Here the question is at which biaxial strain in its plane the electron affinity of WMoS4 (single layer) comes to 3.927 eV (within 0.010 eV). Calculations with PBE in CP2K provide the answer. Runs are available at -0.5, 0, +0.5 and +1 % and at no other settings.

At 0 %, the starting point, the result is 4.009 eV. This is too high. We needed a second point to see which direction helps and chose +1 %, which gives 4.168 eV. A straight line through the last two runs reaches the target at about -0.52 %. The nearest available setting is -0.5 %, which gives 3.931 eV. That result lies within the tolerance, and no further runs were needed. The search took three runs in total.